Target: a band gap of 2.4 eV within 0.1 eV, among 10 crystals that contain aluminium. Each candidate was calculated individually with vdW-DF-cx using SIESTA 5.4.2. Atomic positions and cell parameters were taken from earlier relaxations with PBE+D3(BJ). The following table lists the known mean atomic mass of each candidate.

| candidate | mean atomic mass (u) |
|---|---|
| AlB3N4 (Pmm2) | 14 |
| Al2TeSe2 (R3m) | 68 |
| TiAl2PbO6 (P-3m1) | 41 |
| AlInS3 (Cm) | 48 |
| Al2SiPbO6 (P-3m1) | 39 |
| AlB3N4 (Imm2) | 14 |
| Al3B3As2N4 (Amm2) | 27 |
| AlB3PN3 (Pmm2) | 17 |
| AlB3P4 (Imm2) | 23 |
| AlBN2 (R3) | 16 |

For crystals that contain aluminium, earlier results indicate that the band gap tends to be smaller when the mean atomic mass is higher. This was used to select the next candidate.

The first candidate is Al2TeSe2, with a band gap of 0.0 eV. This is below the target, so a crystal with a lower mean atomic mass was chosen next: Al3B3As2N4, whose mean atomic mass is 27 u. It gives 0.4 eV. Since the value falls short of the target, AlB3N4 (Pmm2) was taken next because of its lower mean atomic mass of 14 u. The result is 2.4 eV. The result matches the target of 2.4 eV within the tolerance, so this is the crystal sought.